This search concerns Ti4AlN3 (P6_3/mmc). We want its mean nearest-neighbour distance to come to 2.1972 Å, within 0.0020 Å, by choosing the biaxial strain in the (0001) plane. Each setting is calculated with PET-MAD-S 1.6 in UPET. The runs are limited to -2, -1, 0, +1 and +2 %.

We begin with 0 %. This gives 2.1805 Å. Our value is too low. It is known that stretching a crystal usually moves its atoms apart. This points to +2 % as the next setting. With +2 %, the value is 2.1966 Å. This result matches 2.1972 Å within the tolerance. So the search is complete.